Finding the pressure that gives Si2N2O (Cmc2_1) a target lattice parameter b

For Si2N2O (Cmc2_1), we look for the pressure that gives a lattice parameter b of 5.5175 Å within 0.0200 Å, using PET-OMAD-S calculations in UPET. The setup permits runs at 0, 5, 10 and 15 GPa. No intermediate or further settings enter the calculation.

At 5 GPa, the first calculation yields 5.4050 Å. So far the value is too low. We know that pressure usually shortens the lattice parameters. The next run therefore uses 0 GPa and returns 5.5213 Å. This lies within the tolerance, and the search ends after two runs.